Tuning the c-axis lattice thermal conductivity at 300 K of SiO2 (P3_121) by varying the strain along [0001] under uniaxial stress

I wanted to know at which strain along [0001] under uniaxial stress the c-axis lattice thermal conductivity at 300 K of SiO2 (P3_121) would come to 8.90 W/(m K), within 0.05 W/(m K). This was worked out with PET-MAD-S 1.6 calculations in UPET 0.3.1. For this question, the available settings were 0, +1.2, +2.4 and +3.6 %, and each run used one of these values.

At 0 %, the first calculation gave 9.04 W/(m K). Since the first run had been at the end of the available settings and its value was too high, the remaining candidates all lay on one side. Running +1.2 % next gave 8.92 W/(m K). The result was within the tolerance, and the search ended here after two runs.